This experiment searches 10 crystals of three elements for a Debye temperature of 699 K, allowing 10 K either way. Each candidate is calculated separately with SevenNet-l3i5, using SevenNet 0.13.0.

For each candidate, the table lists the volume per atom obtained in earlier calculations.

```
candidate  structure  volume per atom (Å³)
GaAlSb2       Pmc2_1                30.046
LiInS2      I4_1/amd                19.358
SnSiO4       P-42_1m                10.178
Hf4VC5          R-3m                11.843
Hf2CrN3        P-3m1                10.648
AgIrRu2         C2/m                14.936
Ti2SO3          Amm2                12.515
TiNiSi4         R-3m                15.027
Ti3MoN2         Imm2                12.405
TaNbC2        P4/mmm                11.335
```

For crystals of three elements, earlier results suggest that the volume per atom and the Debye temperature mostly move in opposite directions. Candidates with a larger volume per atom are therefore expected to have a lower Debye temperature.

1. The first run is for Ti2SO3 and gives 575 K.
2. The value is too low. We move to a smaller volume per atom and take SnSiO4 (10.178 Å³), which gives 704 K.

This crystal is the one that was looked for, so the search ends here.